## Choosing the biaxial strain in the (111) plane for KTaO3 (cubic perovskite) to reach a set minimum direct gap

This search looks for the biaxial strain in the (111) plane that brings the minimum direct gap of KTaO3 (cubic perovskite) to 4.70 eV, with a tolerance of 0.02 eV, using PBE0 calculations run in VASP 6.6.1. Before these calculations, all structures were relaxed with PBEsol. The available settings for this search are 0, +0.8, +1.6 and +2.4 %, so the answer has to be taken from these alone.

The first run, at 0 %, gives 4.90 eV.

With the first run at the extreme setting and its value too high, there is no room to move outward. The search proceeds with +0.8 % and obtains 4.80 eV.

Based on a linear estimate through the last two runs, the target should lie at about +1.60 %. At +1.6 %, the nearest available setting, the result is 4.70 eV.

Since this matches the target of 4.70 eV within the tolerance, no further runs are needed.